Searching point defects in crystals that contain tungsten for a target defect formation energy

Here 14 point defects in crystals that contain tungsten are searched for a defect formation energy of 1.4 eV, within 0.2 eV, with one candidate at a time calculated by rVV10 in the unnamed code.

The table below summarises the outward shift of the neighbours of the candidates, known from earlier calculations.

```
candidate,crystal structure,defect,mean outward shift of neighbours (Å)
NbW3Se8,Pmm2,"Nb-on-W antisite (site 1 of 3), cell of 24 atoms",0.036
TaWSe2S2,P3m1,"Se vacancy (next to 3 Ta), cell of 23 atoms",0.165
WTeSe,P6_3mc,"W-on-Te antisite, cell of 24 atoms",-0.233
W2Mo2TeS7,P3m1,"Mo-on-W antisite (next to 6 S), cell of 36 atoms",0.003
WSnTeSeS2,P3m1,"Se vacancy, cell of 23 atoms",0.070
W4Te7Se,Cm,"W vacancy (site 2 of 4), cell of 23 atoms",-0.059
NbWSe4,P-6m2,"Nb-on-W antisite, cell of 24 atoms",0.032
Ta2W2TeS7,P3m1,"Te-on-S antisite (site 3 of 7), cell of 36 atoms",0.134
WMo3Te5S3,Cm,"Mo vacancy (site 3 of 3), cell of 23 atoms",-0.128
W4Te5S3,P3m1,"Te vacancy (site 3 of 5), cell of 47 atoms",-0.209
WMo3Te6Se2,–,"W-on-Te antisite (site 5 of 6), sheet, cell of 24 atoms",-0.034
W3MoS8,P-6m2,"W vacancy (site 2 of 2), cell of 35 atoms",-0.001
WMo3Te4Se4,Imm2,"Se vacancy (next to 1 Mo and 2 W), cell of 23 atoms",-0.094
WSe2,P6_3/mmc,"W-on-Se antisite, cell of 24 atoms",-0.152
```

For point defects in crystals that contain tungsten, earlier results indicate that the defect formation energy is mostly lower where the outward shift of the neighbours is larger. The search uses this as a guide. Calculated first, the W vacancy in W4Te7Se gives 1.9 eV. Next, because the value is too high, comes the W-on-Te antisite in WMo3Te6Se2, whose outward shift of the neighbours of -0.034 Å is larger. Its result is 3.9 eV. Here the rule of thumb fails: the W-on-Te antisite in WMo3Te6Se2 moved the result away from the target, and the outward shift of the neighbours is clearly not all that counts. The search proceeds. With the result above the target, the Te-on-S antisite in Ta2W2TeS7 is chosen for its larger outward shift of the neighbours of 0.134 Å. It gives 1.3 eV. Since this is within the tolerance of the target value, this crystal is the one that was looked for, found after three runs.